## A crystal with a given transverse speed of sound among crystals that contain calcium

Which of 10 crystals that contain calcium has a transverse speed of sound of 2.5 km/s, within 0.1 km/s? The transverse speed of sound is calculated with PET-MAD-S 1.6 in UPET 0.3.1, one candidate at a time. Known mean atomic mass of each candidate:

| candidate | structure | mean atomic mass (u) |
|---|---|---|
| SrCaCu2P2 | P-3m1 | 52.8 |
| Ca3ZrHf2N6 | C2/m | 54.4 |
| SrCaO2 | P4/nmm | 39.9 |
| Ca3PI3 | Pm-3m | 76.0 |
| CaSi6N8 | Imm2 | 21.4 |
| Ca3PbF8 | Pm-3m | 40.0 |
| CaPb3F8 | Pm-3m | 67.8 |
| CaAu2Sn2 | C2/m | 134.3 |
| SrCa3Mg8 | P3m1 | 33.5 |
| Ca2Sb | I4/mmm | 67.3 |

For crystals that contain calcium, earlier results link a higher mean atomic mass mostly to a lower transverse speed of sound. The next candidate is picked accordingly.

Start with Ca3PbF8: 2.9 km/s. To come down, the search turns to a higher mean atomic mass: SrCaCu2P2 (mean atomic mass 52.8 u) yields 3.3 km/s. SrCaCu2P2 contradicts the rule of thumb, moving away from the target. The mean atomic mass is not all that counts, and the search goes on. To come down, the search turns to a higher mean atomic mass: Ca3PI3 (mean atomic mass 76.0 u) yields 2.4 km/s. So this crystal is the one sought.